The biaxial strain in the (010) plane at which Fe2Co2NiPt (Amm2) reaches a target mean nearest-neighbour distance

This section describes how I searched for the biaxial strain in the (010) plane at which the mean nearest-neighbour distance of Fe2Co2NiPt (Amm2) equals 2.508 Å within 0.006 Å, with calculations at the PET-OMat-S level in UPET. Only -1.2, 0, +1.2 and +2.4 % can be used as settings.

A first run at 0 % results in 2.527 Å. At this point the result was too high. It is known that stretching a crystal usually moves its atoms apart, so the next run used −1.2 % and gave 2.496 Å. Since the target of 2.508 Å lies between the results of the adjacent settings −1.2 % and 0 %, and neither is within the tolerance, the search stops here without a match. I take −1.2 % as the closest setting (2.496 Å). A linear estimate puts the target at about −0.7 %.